## A target electron affinity among films that contain aluminium

The question here is which of 12 films that contain aluminium has an electron affinity of 4.19 eV, within 0.06 eV. The electron affinity is calculated with HSE06 in VASP, one candidate at a time. All crystal structures were first relaxed with r2SCAN, and the calculations were then done on those structures.

We already have the band gap of every candidate from earlier calculations. These values are:

| candidate | crystal structure | film | band gap (eV) |
|---|---|---|---|
| Al3GaBiAs3(11-20) | R3m | 6.2 Å | 0.58 |
| Al7Sb2As5(110) | – | 14 Å, Sb at the surface | 0.99 |
| NbAlO4(010) | Pbcn | 11.3 Å | 4.26 |
| ScAl5N6(010) | C2/m | 8.8 Å | 1.89 |
| Al2InSb3(100) | I-4m2 | 4.4 Å | 1.88 |
| YSc2AlInN5(010) | Imm2 | 9.2 Å | 2.06 |
| GaAlAs2(11-20) | R3m | 10.0 Å | 1.41 |
| Al4Sb2AsP(010) | Cm | 10.4 Å | 1.14 |
| AlIn2P2N(11-20) | P3m1 | 3.8 Å | 2.77 |
| Al2PN(11-20) | P3m1 | 3.5 Å | 3.67 |
| AlIn2Sb3(100) | I-4m2 | 9.1 Å | 1.36 |
| Al5As3P2(100) | I-4m2 | 7.9 Å | 1.93 |

Earlier results for films that contain aluminium show that those with a larger band gap mostly have a smaller electron affinity. This guides the choice of the next candidate.

The search begins with Al2PN(11-20), and the result is 2.70 eV. The value lies below the target. The next candidate, AlIn2Sb3(100), has a smaller band gap of 1.36 eV and yields 3.68 eV. Too low. Moving to a smaller band gap, the search takes Al3GaBiAs3(11-20), at 0.58 eV, which returns 4.68 eV. From a linear estimate based on the last two results, the target should lie at a band gap of roughly 0.96 eV. We take Al7Sb2As5(110), whose band gap of 0.99 eV is nearest, and get 4.21 eV. This is the crystal we were looking for, and the search ends here.